The task is to find the strain along [001] under uniaxial stress that brings the minimum direct gap of Cd2WMoO8 (P2) to 2.53 eV. A deviation of up to 0.01 eV is accepted. We use PBEsol in GPAW. The calculations can be done at -2.4, -1.2, 0, +1.2 and +2.4 % only.

The search begins at 0 %, with a result of 2.50 eV. This value is too low. With only one run, the direction is open. A second run at +1.2 % gives 2.47 eV. A straight line through the last two runs reaches the target at about -1.2 %. The nearest available setting is -1.2 %. It gives 2.53 eV. The result lies within the tolerance. No further runs are needed.